Among 9 crystals that contain potassium, an effective electron mass of 0.552 mₑ (tolerance 0.020 mₑ) is sought. Each candidate is calculated in turn with PBEsol using VASP 6.6.1. The minimum direct gap of each candidate is known from previous calculations:

| candidate | structure | minimum direct gap (eV) |
|---|---|---|
| KCNO | R3m | 4.68 |
| K3IBr2 | P-6m2 | 3.46 |
| KZnSb | P6_3mc | 0.30 |
| KNa2AsO4 | I-42m | 3.78 |
| K2SnAs2 | Ibam | 1.07 |
| KGaSiO4 | P6_3 | 4.07 |
| KLiHgTe2 | I-4m2 | 0.52 |
| KAsCO | R3m | 3.13 |
| K3SbCl6 | Fm-3m | 3.26 |

For crystals that contain potassium, previous results link a larger minimum direct gap to a larger effective electron mass in most cases, which informs the next choice.

Starting with K3IBr2 gives an effective electron mass of 0.367 mₑ. The result falls short of the target. Next is a crystal with a larger minimum direct gap, KCNO (4.68 eV), which gives 0.669 mₑ. A linear estimate from the last two results gives a minimum direct gap of about 4.21 eV. The closest remaining candidate is KGaSiO4 (4.07 eV), which yields 0.465 mₑ. The search stops here with no match. For the minimum direct gap, the results so far and the search rule give a range of 4.07 eV to 4.68 eV, which contains no untried candidate. In total, three runs were made, and the closest was KGaSiO4 with 0.465 mₑ.